# Locating a given formation energy among crystals that contain strontium

A search was made among 10 crystals that contain strontium for a formation energy of −1.67 eV/atom, within 0.10 eV/atom, with each candidate calculated in turn using PBEsol in VASP 6.6.1.

Earlier calculations had already provided the volume per atom for each candidate, as shown below.

| candidate | structure | volume per atom (Å³) |
|---|---|---|
| SrHfPb2O6 | Fm-3m | 16.2 |
| BaSrSn2Se6 | Imm2 | 28.5 |
| SrMn3O4 | P4/mmm | 13.0 |
| SrCa6Sn | P4/mmm | 36.5 |
| SrLi2TaNbO7 | Cmmm | 11.7 |
| SrMgCuSb2 | P3m1 | 26.8 |
| SrO2 | I4_1/amd | 19.1 |
| Sr2VNiO6 | P4/mmm | 10.9 |
| BaSrPI | R3m | 36.2 |
| SrCa3O4 | C2/m | 14.4 |

Earlier results for crystals that contain strontium showed that those with a larger volume per atom mostly had a higher formation energy, and this guided the choice of candidates.

The first calculation, for BaSrSn2Se6, yielded −0.92 eV/atom.

The value lay above the target, so the search moved to a smaller volume per atom. For SrO2, with 19.1 Å³, the calculation gave −1.22 eV/atom.

Being too high, the result led to the choice of SrMn3O4, a crystal with a smaller volume per atom of 13.0 Å³, which yielded −1.69 eV/atom.

With this result the search was complete, as the crystal met the target.